Searching among crystals that contain iodine for a chosen volume per atom

Among 15 crystals that contain iodine, I looked for one with a volume per atom of 10.9 Å³ within 1.0 Å³, calculating the volume per atom with r2SCAN+D3(BJ) in the unnamed code for one candidate at a time.

For all candidates the mean atomic mass is available beforehand. I list it in the following table.

| candidate | structure | mean atomic mass (u) |
|---|---|---|
| Hg3AsSe3SI | P6_3mc | 119.2 |
| HC4IN | P-1 | 27.1 |
| Au5HI4 | I4/mmm | 149.3 |
| MgI2 | P4_2/nmc | 92.7 |
| H2C9S2I2N2 | P-1 | 26.8 |
| HgH4C3I2N | P-1 | 46.2 |
| CuI2 | P4_2/nmc | 105.8 |
| SnH9C3I | P2_1/m | 20.8 |
| CuH12C4I2N20 | P4nc | 16.9 |
| Ga2AsI | Cm | 85.3 |
| Be2IBr3 | Cm | 64.1 |
| Bi4I3Br | Cm | 162.1 |
| H9C14I | Pnma | 12.7 |
| YIO | P4/nmm | 77.3 |
| BiSbS2I2 | Pmn2_1 | 108.1 |

Within crystals that contain iodine, earlier calculations show that the volume per atom mostly rises together with the mean atomic mass, such that a higher mean atomic mass means a larger volume per atom. The search followed this trend. I started the search with MgI2, whose volume per atom came out as 40.2 Å³. The result lies above the target, which calls for a lower mean atomic mass. I took H9C14I, at 12.7 u, and its calculation gave 11.1 Å³. With this result inside the tolerance, I identified this crystal as the one sought.